Adjusting thickness of a film with (110) faces to reach a given minimum direct gap in CdSe (zinc blende)

For CdSe (zinc blende), the thickness of a film with (110) faces giving a minimum direct gap of 1.9 eV, within 0.1 eV, is located through PBEsol+D3(BJ) calculations in PySCF. Crystal structures were relaxed beforehand with PBEsol. Permitted settings for the runs are 4.3, 8.6, 12.9 and 17.2 Å. Intermediate values are not available.

A first calculation at 17.2 Å yields 1.0 eV. The opening run at the end of the available range fell short of the target. With one side excluded, 12.9 Å is tried next. It gives 1.1 eV.

Not far enough yet. A run further on, at 8.6 Å, gives 1.4 eV. The last step went the right way but not far enough. The next run, at 4.3 Å, gives 1.9 eV. The search ends at 4.3 Å: 1.9 eV meets 1.9 eV, after four runs.